### Finding a chosen defect formation energy among magnesium vacancies

Here the question is which of 10 magnesium vacancies gives a defect formation energy of 8.138 eV. A deviation of 0.300 eV is allowed. The defect formation energy is calculated candidate by candidate, using PBEsol in VASP. We start from known values. Earlier calculations give the outward shift of the neighbours of all candidates, listed here.

| candidate | crystal structure | defect | mean outward shift of neighbours (Å) |
|---|---|---|---|
| MgScGaO4 | Imma | Mg vacancy, cell of 27 atoms | 0.2 |
| MgVCrO4 | Imma | Mg vacancy, cell of 27 atoms | 0.1 |
| BaMg2 | P6_3/mmc | Mg vacancy (6-fold site), cell of 35 atoms | 0.0 |
| MgAgSb | I-4m2 | Mg vacancy, +1.2% biaxial strain in the (001) plane, cell of 23 atoms | -0.1 |
| MgZn4O5 | R-3m | Mg vacancy, cell of 39 atoms | 0.1 |
| Mg3Cu2As2Te | P4/mmm | Mg vacancy (6-fold site), cell of 31 atoms | 0.0 |
| MgCdS2 | P3m1 | Mg vacancy, cell of 35 atoms | 0.0 |
| MgZn3O4 | Amm2 | Mg vacancy, cell of 31 atoms | 0.2 |
| Mg5CdO6 | C2/m | Mg vacancy (site 2 of 3), cell of 23 atoms | 0.1 |
| Mg2Zn3CdSe6 | P3m1 | Mg vacancy (site 1 of 2), cell of 35 atoms | -0.2 |

For magnesium vacancies, earlier results link two properties. When the outward shift of the neighbours is larger, the defect formation energy is mostly higher. The search follows this trend.

1. Start with the Mg vacancy in Mg2Zn3CdSe6. The calculation gives 4.834 eV.
2. Too low. The next candidate needs a larger outward shift of the neighbours. That is the Mg vacancy in MgAgSb, at -0.1 Å. Its result is 1.005 eV.
3. The result for the Mg vacancy in MgAgSb moved away from the target. This goes against the rule of thumb. So the outward shift of the neighbours is not all that counts. The search goes on. Since the result was too low, we chose the Mg vacancy in MgZn3O4, with a larger outward shift of the neighbours (0.2 Å). Its result was 8.140 eV.

This crystal meets the target of 8.138 eV. The search is complete.